# A search of crystals of space group I-42d for a given band gap

Among 10 crystals of space group I-42d, which has a band gap of 3.4 eV, within 0.2 eV? We calculate the band gap for one candidate after another with r2SCAN in the unnamed code. For each candidate, the formation energy from earlier calculations is:

\begin{tabular}{lr}
\hline
candidate & formation energy (eV/atom) \\
\hline
CuInS2 & -0.6595 \\
Mg2GeO4 & -2.4972 \\
Zn2SeS & -0.9170 \\
AlAuSe2 & -0.5646 \\
SiO2 & -3.0209 \\
MgZnTe2 & -0.7988 \\
MgHgS2 & -0.9419 \\
SnO2 & -1.4046 \\
GeO2 & -1.7450 \\
Sc2SnTe & -0.5326 \\
\hline
\end{tabular}

In earlier results for crystals of space group I-42d, crystals with a higher formation energy mostly have a smaller band gap. This rule, which applies to crystals of space group I-42d, directs the search. For Zn2SeS, the first candidate, the calculation gives 2.2 eV. The result falls short of the target. We therefore choose SnO2, whose formation energy is lower (−1.4046 eV/atom), and obtain 3.0 eV. A straight line through the last two results puts the target at a formation energy of about −1.6484 eV/atom. Of the remaining candidates, GeO2 comes nearest (−1.7450 eV/atom). It gives 4.6 eV. Result: no crystal found. The target was 3.4 eV, and by the guiding rule the formation energy of a suitable crystal should lie between −1.7450 eV/atom and −1.4046 eV/atom. None of the candidates not yet tried has formation energy in this interval. The nearest value obtained was 3.0 eV, for SnO2.